### Selecting among crystals of three elements by electronic permittivity

To find which of 14 crystals of three elements reaches an electronic permittivity of 6.60 within 0.10, the candidates are calculated one after another with the unnamed plane-wave code at the PBEsol level.

As a starting point, the band gap of every candidate is available from earlier calculations, and these values are given in the following table.

```
candidate  structure  band gap (eV)
Mg3ZnS4        P-43m           2.86
Cs4Au6S5        P31m           2.19
Mg2SeS           R3m           2.65
NbBiO4           P-1           2.52
Li3TaO4       Pmn2_1           5.24
Ca5SeS4         C2/m           2.02
Hf3TiO8         Immm           2.65
Zn5Se2S3         R3m           1.47
Pb5Br8Cl2       P4/n           2.48
Ca2SiO4       I4/mmm           4.29
In2TeS2       I4_1md           1.54
Sc4InN5         I4/m           0.92
Sc3Al5N8          Pm           3.20
ScSbO3           R3m           3.29
```

The choice of candidates was guided by earlier results for crystals of three elements, in which a larger band gap is mostly accompanied by a lower electronic permittivity.

Beginning with Ca5SeS4, one obtains an electronic permittivity of 5.34.

Since the target is undershot, the next candidate is Sc4InN5, whose band gap is smaller at 0.92 eV, and it returns 10.04.

Joining the last two results by a straight line suggests a band gap near 1.73 eV. The nearest remaining candidate is In2TeS2, with 1.54 eV, for which the result is 6.10.

A straight line through the last two points indicates a band gap of about 1.46 eV, and Zn5Se2S3, whose band gap of 1.47 eV is the nearest among the rest, returns 6.56.

The crystal thus satisfies the requirement, and the search concluded after four runs.